# Selecting one of the crystals of space group Pmc2_1 by its minimum optical phonon frequency

Among 9 crystals of space group Pmc2_1, the aim is to find one whose minimum optical phonon frequency is 77.76 cm⁻¹, within 4.00 cm⁻¹. Each candidate is calculated in turn with PBEsol using the unnamed plane-wave code. The candidates and their mean nearest-neighbour distance, as found in earlier calculations, are as follows.

| candidate | mean nearest-neighbour distance (Å) |
|---|---|
| ZnBeS2 | 2.154 |
| HgCdTe2 | 2.812 |
| PtIrSi2 | 2.404 |
| WMoN2 | 2.142 |
| ZnCdTe2 | 2.673 |
| InAlN2 | 1.958 |
| Ti2SiC | 2.186 |
| Pt2SiGe | 2.435 |
| NiPdSiGe | 2.357 |

Earlier results for crystals of space group Pmc2_1 show that those with a larger mean nearest-neighbour distance mostly have a lower minimum optical phonon frequency. This guides the choice of the next candidate.

The calculation for InAlN2, the first candidate, gives 94.24 cm⁻¹. Too high, so ZnBeS2 is tried next, with a larger mean nearest-neighbour distance of 2.154 Å. Its result is 79.48 cm⁻¹. Since the value is within the tolerance, this crystal is the answer, and no further crystals need to be checked.